# Crystals of three elements with a specified transverse speed of sound

The task is to find, among 8 crystals of three elements, one with a transverse speed of sound within 0.1 km/s of 1.3 km/s. Each candidate requires a separate PET-OMAD-S calculation in UPET 0.3.1.

For every candidate the mean atomic mass is available in advance:

| candidate | structure | mean atomic mass (u) |
|---|---|---|
| CuAu3Sb4 | P2/m | 142.7 |
| SrHCl | P4/nmm | 41.4 |
| TiAlCu2 | P4mm | 50.5 |
| In5SbAs4 | Imm2 | 99.6 |
| Mg5TeSe4 | Imm2 | 56.5 |
| TaSiGe | P4/nmm | 93.9 |
| Li8Te3S | Pm-3m | 39.2 |
| Ti3V2N5 | R-3m | 31.6 |

For crystals of three elements, earlier results indicate that the transverse speed of sound is mostly lower where the mean atomic mass is higher. The search uses this as a guide. Starting with In5SbAs4, the calculated transverse speed of sound is 2.0 km/s. The value is above the target, which calls for a higher mean atomic mass. CuAu3Sb4, at 142.7 u, gives 1.4 km/s. This crystal is the one sought, and the search ends after two runs.